# Finding a given density among crystals that contain zirconium

Which of 14 crystals that contain zirconium has a density of 3.913 g/cm³, within 0.200 g/cm³? The density is calculated with MACE-MPA-0+D3(BJ) in MACE, one candidate at a time.

The following table gives the mean atomic mass, known in advance, for all candidates:

| candidate | mean atomic mass (u) |
|---|---|
| ZrSiS (P4/nmm) | 50.5 |
| Sr4ZrHfSn2O12 (I4/m) | 52.5 |
| ZrTi2Pb3O9 (P4/mmm) | 63.5 |
| Ba4ZrHf3O12 (Im-3m) | 68.4 |
| Ca2ZrPbO6 (P4/mmm) | 47.5 |
| Sr2ZrSnO6 (C2/m) | 48.1 |
| Zr3Hf3S2N6O (Cm) | 64.9 |
| ZrWN2O2 (C2/m) | 55.8 |
| Y2ZrCdO6 (P2_1/c) | 47.7 |
| Ca2ZrTiO6 (P4/mmm) | 31.5 |
| ZrNCl (Pmmn) | 46.9 |
| ZrSn3S8 (P2/m) | 58.7 |
| ZrTi2Pb3O9 (Pm) | 63.5 |
| Y2ZrZnO6 (P2_1/c) | 43.0 |

Earlier work on crystals that contain zirconium links mean atomic mass to density. A higher mean atomic mass mostly comes with a higher density. The choice of candidates follows this.

Ca2ZrPbO6 is calculated first and gives 5.394 g/cm³.

Since the result is too high, the next choice is Ca2ZrTiO6, with a lower mean atomic mass of 31.5 u. The calculation gives 4.048 g/cm³.

Its result meets the target of 3.913 g/cm³. This crystal is the answer.